We sought the share of Ni replaced by Cu at which the volume per atom of Co3Ni5 (P2/m) reaches 10.759 Å³, within 0.030 Å³, using PBEsol calculations in the unnamed plane-wave code. Runs are available at 0, 20, 60, 80 and 100 % and at no other settings.

The first run, at 0 %, gives 10.390 Å³. An undershoot at the very first run, which used the outermost setting, leaves a single direction open. Moving one step in that direction, to 20 %, gives 10.506 Å³. A straight line through the last two runs reaches the target at about 64 %. The nearest available setting is 60 %, which gives 10.741 Å³. This lies within the tolerance, and the search ends here.